Searching crystals that contain gallium for a crystal of given density

The task is to find which of 11 crystals that contain gallium reaches a density of 10.75 g/cm³ ±0.20 g/cm³. Candidates are run one by one with PBE in VASP 6.6.1. The table gives the mean atomic mass, known beforehand for all candidates.

| candidate | structure | mean atomic mass (u) |
|---|---|---|
| Al4Ga3InN8 | P-4 | 34.00 |
| Ga2O3 | P-3m1 | 37.49 |
| Ti2GaCo3 | P6_3/mmc | 57.04 |
| Sc3GaN4 | Pm-3m | 32.58 |
| AlGa2P3 | I-4m2 | 43.23 |
| Ga3InAs3N | Pmm2 | 70.35 |
| Al3GaB2P6 | Pm | 29.84 |
| GaIn2Sb2As | Imm2 | 102.97 |
| Al3Ga2Sb2As2P | Cm | 64.47 |
| GaMo6Bi | Pm-3 | 106.80 |
| Ga6AsP5 | R3 | 54.01 |

Going by past results for crystals that contain gallium, those with a higher mean atomic mass mostly show a higher density, and the candidate is chosen accordingly.

1. First candidate Ga2O3, result 5.30 g/cm³.
2. As the value fell short of the target, GaMo6Bi, whose mean atomic mass is higher at 106.80 u, was calculated next and gave 10.76 g/cm³.

This crystal fits, so the search stops.